### SiC (R3m): finding the shear strain between [0001] and [1-100] that gives the wanted mean nearest-neighbour distance

Here the goal is a mean nearest-neighbour distance of 1.881 Å for SiC (R3m), within 0.001 Å, and the setting to vary is shear strain between [0001] and [1-100]. All runs use PBEsol in VASP. Keep in mind that calculations could only be done for 0, +2.25, +4.5 and +6.75 %.

I began at 0 % and got 1.886 Å.

With the first run at the end of the range already too high, the search could only move one way. Running +2.25 % gave 1.881 Å. Close enough: the result is within tolerance, and two runs were needed in total.